Which strain along [100] under uniaxial stress gives B3PN2 (Imm2) a volume per atom of 7.55 Å³, within 0.01 Å³? Runs with LDA in Quantum ESPRESSO settle it. Runs can be done only at -1.6, -0.8, 0, +0.8 and +1.6 %.

We start at +1.6 % and obtain 7.59 Å³. So far the result is too high, and stretching a crystal usually gives it more volume. The search therefore moves to 0 % and obtains 7.50 Å³. A straight line through the last two runs reaches the target near +0.89 %. The nearest available setting is +0.8 %, which gives 7.54 Å³. The result is close enough to 7.55 Å³, and the search ends here.

Table of the runs described above, in the order made:

```
strain (%),volume per atom (Å³)
1.6,7.59
0,7.50
0.8,7.54
```